At which biaxial strain in the (001) plane does the band gap of Na2S (antifluorite) reach 5.632 eV, within 0.010 eV? GLLB-SC calculations in GPAW answer this. The geometries used here were relaxed with PBEsol in an earlier step. No setting other than -2, -1, 0, +1 and +2 % can be run.

Run one, at 0 %: 5.704 eV.
Above the target, and with one run the way to go is unclear. The run at +1 % gives 5.625 eV.
The value falls within the tolerance, and no further runs are needed.